### Searching crystals that contain nickel for a given maximum zone-centre phonon frequency without LO shift

Among 11 crystals that contain nickel, I looked for one with a maximum zone-centre phonon frequency without LO shift of 325.6 cm⁻¹ to within 7.0 cm⁻¹, running PET-OMat-S in UPET 0.3.1 on one candidate after the other.

The mean nearest-neighbour distance of each candidate is already known from earlier calculations:

```
candidate    structure  mean nearest-neighbour distance (Å)
Ti4NiP          P4/mcc                                 2.53
AlNiCu            Pmmm                                 2.41
In3Ni2Pd          Cmmm                                 2.69
AlCoNiIr         F-43m                                 2.53
AlNi3            Fm-3m                                 2.45
Ni3Ag4Mo           R3m                                 2.65
In2Ni3Bi2         C2/m                                 2.64
Fe2CoNi2Pd3       Amm2                                 2.59
NiAuSn6Bi2          P2                                 2.79
TiCoNiRu         F-43m                                 2.56
Co3NiPdPt         Pmm2                                 2.50
```

Earlier results for crystals that contain nickel show that those with a larger mean nearest-neighbour distance mostly have a lower maximum zone-centre phonon frequency without LO shift. That guides the choice of the next candidate.

The first candidate is In2Ni3Bi2, with a maximum zone-centre phonon frequency without LO shift of 186.7 cm⁻¹.

That is too low, so the next pick has a smaller mean nearest-neighbour distance: AlNi3, with 2.45 Å. It gives 322.1 cm⁻¹.

This is close enough to 325.6 cm⁻¹, and the search ends here after two runs.